### The longitudinal speed of sound of crystals of space group P6/mmm: a screening for a specified value

The question is which of 13 crystals of space group P6/mmm has a longitudinal speed of sound of 7.168 km/s, within 0.100 km/s. The longitudinal speed of sound is calculated for one candidate at a time with MACE-MPA-0 in MACE.

For all candidates, the mean atomic mass is available beforehand, as listed below.

```
candidate,mean atomic mass (u)
TaB2,67.5
GaRh3Ge2,87.3
ZrFe6Si6,45.8
LaGa2,92.8
VCo6Si6,44.1
In2Ni3Ag,85.6
BaGe5,83.4
HoB2,62.2
CdCo6Ge6,69.4
GaCo3Ge2,65.3
CdRe3Ge2,136.0
ScRh5,93.3
GaIr3Ge2,131.9
```

Earlier results for crystals of space group P6/mmm show that those with a higher mean atomic mass mostly have a lower longitudinal speed of sound. This guides the choice of candidates.

1. The search starts with LaGa2, for which the calculation gives 4.484 km/s.
2. As the value is too low, a candidate with a lower mean atomic mass is selected, namely VCo6Si6, with 44.1 u. Its result is 7.130 km/s.

The result matches the target of 7.168 km/s within the tolerance, so this crystal is the one sought, found after two runs.